**Selecting one of the bismuth-doped crystals by its change in volume per atom**

The search looks among 11 bismuth-doped crystals for one with a change in volume per atom of 1.27 %, within 0.10 %. Each candidate is calculated in turn with r2SCAN in the unnamed plane-wave code.

The following table shows the distance to the site's neighbours for each candidate, taken from earlier calculations.

```
candidate    crystal structure                      defect  mean distance to neighbours (Å)
Cu3SbS4                  I-42m  Bi-doped, cell of 32 atoms                           2.6084
BaTe                 rock salt  Bi-doped, cell of 32 atoms                           3.5739
Mg4CdTe4Se                R-3m  Bi-doped, cell of 30 atoms                           3.0412
ZrCo6Ge6                P6/mmm  Bi-doped, cell of 39 atoms                           2.5497
CaRu4Sn6                 I-42m  Bi-doped, cell of 33 atoms                           2.7085
Zn5Be2Se3S4                R3m  Bi-doped, cell of 42 atoms                           2.5428
BaZrO3                  I4/mcm  Bi-doped, cell of 40 atoms                           2.1999
CaTiO3                    Pnma  Bi-doped, cell of 40 atoms                           2.1643
Ti2Si3Ge                    P2  Bi-doped, cell of 36 atoms                           2.8220
Si3Ge5Sn2                 Imm2  Bi-doped, cell of 30 atoms                           2.7411
RbGaSbH                   P3m1  Bi-doped, cell of 36 atoms                           2.7606
```

For bismuth-doped crystals, earlier results link a larger distance to the site's neighbours with a smaller change in volume per atom in most cases. The choice of the next candidate followed this rule. The search begins with Bi-doped CaTiO3, which gives 4.12 %. This exceeds the target. Bi-doped Mg4CdTe4Se is chosen next, since its distance to the site's neighbours of 3.0412 Å is larger. The result is 0.48 %. A straight line through the two latest results points to a distance to the site's neighbours near 2.8509 Å. Bi-doped Ti2Si3Ge has a distance to the site's neighbours of 2.8220 Å, the closest among those left. The result is 2.40 %. Of the values computed in three runs, the one for Bi-doped Mg4CdTe4Se (0.48 %) came closest. By those results and the search rule, the wanted crystal should have a distance to the site's neighbours between 2.8220 Å and 3.0412 Å. No untried candidate falls there, so the search ends without a result.